# Pressure at which LaIrGe3 (I4mm) attains the wanted mean nearest-neighbour distance

The pressure at which the mean nearest-neighbour distance of LaIrGe3 (I4mm) reaches 2.588 Å within 0.002 Å is sought. It is determined by PBE calculations with the unnamed code. The settings available for runs are limited to 0, 2, 4 and 6 GPa.

The first run, at 0 GPa, gives 2.610 Å. It is known that pressure usually brings the atoms closer together. With the current value too high, 4 GPa was therefore chosen next, and 2.587 Å was obtained. With this, 2.588 Å is matched within the tolerance after two runs, and the search is closed. From interpolation between the runs, about 3.83 GPa would give exactly 2.588 Å.